The minimum direct gap across crystals that contain caesium and the search for a target value

The question: which of 14 crystals that contain caesium has a minimum direct gap of 2.454 eV, within 0.200 eV? The minimum direct gap is calculated with r2SCAN in VASP, one candidate at a time. The atomic positions and cells had already been relaxed with PBEsol. For each candidate, the mean atomic mass is already known:

\begin{tabular}{lr}
\hline
candidate & mean atomic mass (u) \\
\hline
Cs4MgAs2Cl12 (R-3m) & 60 \\
Cs2SnPbI6 (P4/m) & 135 \\
Cs2Tl2BrCl5 (I4mm) & 93 \\
Cs3RbIBrCl2 (P4/mmm) & 95 \\
Cs3NaIBrCl2 (P4/mmm) & 87 \\
CsRbGa2BrCl5 (Imm2) & 61 \\
CsPbBrCl2 (P4/mmm) & 98 \\
CsClO3 (Pnma) & 43 \\
CsPbCl3 (cubic perovskite) & 89 \\
CsNaPb2Br6 (P4/mmm) & 105 \\
Cs2BrClO6 (Cm) & 48 \\
CsMo2BO8 (P-3m1) & 39 \\
Cs2MgHfBr6 (P-3m1) & 95 \\
CsPbCl3 (I4/mcm) & 89 \\
\hline
\end{tabular}

Earlier results for crystals that contain caesium show a trend. Those with a higher mean atomic mass mostly have a smaller minimum direct gap. We use this to guide the choice. We start with Cs2BrClO6. The result is 4.458 eV. The last result is too high. So the next candidate has a higher mean atomic mass: Cs3NaIBrCl2, at 87 u. It gives 4.237 eV. The result is too high. CsNaPb2Br6 has a higher mean atomic mass, namely 105 u. It comes out at 1.954 eV. Linear estimate from the last two results: mean atomic mass about 101 u. Closest remaining candidate CsPbBrCl2 (98 u) gives 2.014 eV. The result is too low. CsPbCl3 (cubic perovskite) has a lower mean atomic mass, namely 89 u. It comes out at 2.323 eV. This crystal is the one sought. The search took five runs.